## Finding the share of Sc replaced by Al that gives Sc5InN6 (C2/m) a target formation energy

The goal is the share of Sc replaced by Al that brings the formation energy of Sc5InN6 (C2/m) to -1.0146 eV/atom, within 0.0300 eV/atom. We calculate with PBE in Quantum ESPRESSO 7.5. Runs exist only at the following settings: 0, 20, 60, 80 and 100 %.

At 0 %, the first calculation yields -1.5313 eV/atom. The search opens at the extreme setting, and the result falls short of the target. Settings on one side are all that is left, and the next run, at 60 %, yields -1.0322 eV/atom. This lies within the tolerance, so the search stops.